**Finding a crystal with a given formation energy among crystals of space group Pnma that contain arsenic**

The task is to find which of 12 crystals of space group Pnma that contain arsenic has a formation energy of -0.2001 eV/atom, give or take 0.0300 eV/atom. Each candidate is calculated in turn with PET-OMat-S, using UPET. The table below gives the mean nearest-neighbour distance for each candidate, taken from earlier calculations.

| candidate | mean nearest-neighbour distance (Å) |
|---|---|
| CoAs | 2.3107 |
| CoPdAs | 2.3859 |
| Ca3AsN | 2.5396 |
| Co2As | 2.3122 |
| FeAs | 2.3136 |
| Sr3AsN | 2.7284 |
| ZrAs2 | 2.7441 |
| CuAsS | 2.2933 |
| MoAs | 2.5471 |
| ZnAsS | 2.3840 |
| Mg3AsN | 2.2642 |
| MnAs | 2.3618 |

For crystals of space group Pnma that contain arsenic, earlier results suggest a useful rule: where the mean nearest-neighbour distance is larger, the formation energy is mostly lower. This helps decide which candidate to try.

1. For CoPdAs, tried first, the formation energy is -0.3110 eV/atom.
2. To bring the value up toward the target, we take FeAs, with a smaller mean nearest-neighbour distance of 2.3136 Å. Its result is -0.1989 eV/atom.

This is close enough to the target of -0.2001 eV/atom, so this crystal is the one the search was looking for, found after two runs.